### Ti3MoCN (Imm2): the strain along [010] under uniaxial stress that gives a wanted density of states near the Fermi level

Question: which strain along [010] under uniaxial stress gives Ti3MoCN (Imm2) a density of states near the Fermi level of 0.573 states/eV per atom, to within 0.006 states/eV per atom? Runs with Quantum ESPRESSO 7.5 at the PBEsol level settle it. We can run at -3, -1.5, 0, +1.5 and +3 % and at no other setting.

The run at 0 % comes first and gives 0.481 states/eV per atom. Since the value is too low and one run leaves the direction open, we test +3 % and get 0.448 states/eV per atom.

Since the last step led away from the target, a run at -1.5 % on the opposite side follows, yielding 0.522 states/eV per atom. From a straight line through the last two runs, the estimate is -4.6 %. The run at -3 %, nearest to it, gives 0.569 states/eV per atom. The result is within tolerance, which ends the search after four runs.